# Band gap of MgSiN2 (I-42d) as a function of thickness of a film with (110) faces: locating a target value

The question addressed here is which thickness of a film with (110) faces gives MgSiN2 (I-42d) a band gap of 1.9 eV, to within 0.1 eV. Runs are carried out with PBE in VASP. Only the settings 4.9, 6.5, 8.2 and 9.8 Å are available for these runs.

The first run, at 8.2 Å, gives 2.5 eV.

Too high so far. A second run, needed to establish the direction, is made at 4.9 Å and returns 1.9 eV.

That lies within tolerance of the target of 1.9 eV, and the search stops after two runs.